Searching crystals of three elements for a crystal with a target effective electron mass

This search looks through 16 crystals of three elements for an effective electron mass of 0.628 mₑ, within 0.020 mₑ. I ran PBE calculations in VASP for one candidate after another. I start from the band gap of the candidates, which earlier calculations have already determined. The values are listed below.

| candidate | band gap (eV) |
|---|---|
| SrHfO3 (Cmcm) | 3.95 |
| Si3GeO8 (C2) | 4.65 |
| Y2ZrO5 (Cmcm) | 4.37 |
| LiHS (Pmc2_1) | 3.52 |
| Al2GaAs3 (P3m1) | 0.94 |
| HfTiO4 (Pnc2) | 3.10 |
| Sr2ZnS3 (Pnma) | 2.43 |
| HfSiO4 (P-3m1) | 3.92 |
| ZrHf3S8 (Pmm2) | 0.75 |
| Na3LiBr4 (P-43m) | 4.25 |
| YGa3O6 (R3) | 2.65 |
| LuAgO2 (R-3m) | 0.73 |
| Li3TaO4 (Pmn2_1) | 5.25 |
| CaZrO3 (P4mm) | 3.51 |
| Pb2TeSe (P3m1) | 1.12 |
| Mg7Te6Se (R-3m) | 0.43 |

Earlier results for crystals of three elements show that those with a larger band gap mostly have a larger effective electron mass. I use this to guide the choice.

I began with SrHfO3, whose effective electron mass I calculated as 0.582 mₑ.

The result is below the target. Next came Y2ZrO5, with a larger band gap of 4.37 eV, which gave 0.543 mₑ.

Contrary to the rule of thumb, Y2ZrO5 lies further from the target. The band gap is evidently not all that counts, and I went on with further candidates. Since the value falls short of the target, I took Si3GeO8, whose band gap is larger at 4.65 eV. The result was 0.620 mₑ.

With this result inside the tolerance, I have found the crystal, after three runs.